**Screening crystals of three elements for their maximum zone-centre phonon frequency without LO shift**

Among 15 crystals of three elements, which one has a maximum zone-centre phonon frequency without LO shift of 681 cm⁻¹ to within 20 cm⁻¹? We calculate the maximum zone-centre phonon frequency without LO shift with SevenNet-l3i5 in SevenNet, taking one candidate at a time.

We begin from the volume per atom of the candidates, taken from earlier calculations and given in the table that follows.

```
candidate  structure  volume per atom (Å³)
AlCuAg2         Pmm2                15.695
GaNO4         P3_221                10.683
Cd2HgF6        P-3m1                14.230
SrCa2P2        P-3m1                28.781
TaMnFe4        P-6m2                12.447
NbWMo2          P2/m                16.503
CuPtW2          Pmm2                14.890
Ta3VC4          Cmmm                10.796
WMoN2            P-6                10.951
YAgF4           R-3m                15.510
W2Si3Ge         Amm2                14.130
NiPd2Si6        Immm                15.240
TiVO4          I-4m2                11.604
CoNiCu2           Cm                11.256
InCuO2          R-3m                14.188
```

We know from earlier results that, within crystals of three elements, a larger volume per atom usually comes with a lower maximum zone-centre phonon frequency without LO shift, and we let this guide the choice. Starting with SrCa2P2, we obtain a maximum zone-centre phonon frequency without LO shift of 253 cm⁻¹. Too low. Following the rule of thumb, we move to a smaller volume per atom and calculate NbWMo2 (16.503 Å³), which gives 219 cm⁻¹. Contrary to the rule of thumb, NbWMo2 takes us further from the target. The volume per atom evidently does not decide the matter alone, and we continue. To raise the value, the next candidate is Ta3VC4, with a smaller volume per atom, namely 10.796 Å³. Its result is 674 cm⁻¹. Since the result falls within the tolerance, the search ends with this crystal.